# Search over share of Si replaced by Ge for a chosen volume per atom in Si5SnN8 (Pm)

This section records a search for the share of Si replaced by Ge that brings the volume per atom of Si5SnN8 (Pm) to 11.3 Å³, with a tolerance of 0.1 Å³. All runs use PBEsol in the unnamed code. Calculations are available only at the following settings: 0, 40, 60, 80 and 100 %.

A first calculation at 60 % gives 12.4 Å³.

That exceeds the target, but one point alone does not indicate which way to go. A second run at 100 % gives 13.0 Å³.

The last step went the wrong way, so the next run is at 0 %, on the other side. It gives 11.3 Å³.

That is close enough to 11.3 Å³, and no further runs are made. In total three runs were needed.